The question was which biaxial strain in the (110) plane gave ScVO4 (I4_1/amd) a mean nearest-neighbour distance of 1.765 Å, within 0.001 Å. It was answered with calculations using HSE06 in VASP. Only the settings -3, -1.5, 0, +1.5 and +3 % were available for the runs.

A first calculation was made at 0 %. The result was 1.768 Å. Because stretching a crystal usually moves its atoms apart, a result that was too high indicated which side to search next. The workflow ran −3 % and obtained 1.761 Å.

The last two runs, joined by a straight line, pointed to about −1.3 %. At −1.5 %, the closest available setting, the result was 1.765 Å. The tolerance was met at this point, and the search ended.